**A screen of crystals of space group P-4m2 for a chosen effective electron mass**

We screened 10 crystals of space group P-4m2 for an effective electron mass of 0.779 mₑ, within 0.030 mₑ, by calculating one candidate at a time with PBEsol in VASP.

The following table lists the candidates together with their band gap, taken from earlier calculations.

| candidate | band gap (eV) |
|---|---|
| BaLiCuO2 | 1.99 |
| Mg3Zn3Se4S2 | 1.88 |
| NaHfCuN2 | 0.37 |
| ScBN2 | 0.51 |
| Cd4Te3Se | 0.52 |
| Cs2K3CuTeO2 | 0.82 |
| ZnCd2HgS4 | 0.66 |
| Na3Ag3I2O2 | 0.44 |
| Zr2HfSiO8 | 1.75 |
| Hf3TiO8 | 2.32 |

Earlier results for crystals of space group P-4m2 showed that those with a larger band gap mostly had a larger effective electron mass. This trend guided the choice of candidates.

The search started with Mg3Zn3Se4S2 and obtained 0.160 mₑ.

As the result was too low, Hf3TiO8 followed, with a larger band gap of 2.32 eV. It gave 1.243 mₑ.

A straight line through the last two results placed the target at a band gap of about 2.13 eV. Of the remaining candidates, BaLiCuO2 came closest, with 1.99 eV, and gave 0.471 mₑ.

The interval from 1.99 eV to 2.32 eV in band gap was indicated by the results and the search rule as the location of the wanted crystal. No untried candidate lay within it, so the search was closed. The closest computed value was that of BaLiCuO2, 0.471 mₑ.